Target volume per atom for In5BP2N4 (P3m1), varying the biaxial strain in the (0001) plane

Goal: find the biaxial strain in the (0001) plane at which the volume per atom of In5BP2N4 (P3m1) reaches 16.80 Å³, within 0.05 Å³. Calculations with PBEsol in SIESTA answer this. Possible settings: -2, -1, 0, +1 and +2 % only.

At 0 % the result is 16.71 Å³.
Stretching a crystal usually gives it more volume. With the current value too low, that points to +1 %, which gives 16.95 Å³.
No setting meets the target of 16.80 Å³. The results of 0 % and +1 %, neighbouring settings, lie on either side of it, but neither is within the tolerance. Closest is 0 %, with 16.71 Å³. A straight line between the two results reaches 16.80 Å³ at about +0.4 %.